### Finding the biaxial strain in the (111) plane that gives Mg2OsH6 (Fm-3m) a chosen volume per atom

This section follows a search for the biaxial strain in the (111) plane at which the volume per atom of Mg2OsH6 (Fm-3m) equals 7.8 Å³ within 0.1 Å³, using PBEsol in GPAW. Runs exist for -1.5, 0, +1.5 and +3 % and for no other settings, so the question has to be answered on this grid.

The search begins at 0 %, where the value is 8.0 Å³. Our current result is too high. We know from physics that stretching a crystal usually gives it more volume. This points to -1.5 % as the next setting, and the calculation gives 7.8 Å³. This agrees with the target within the tolerance, which concludes the search.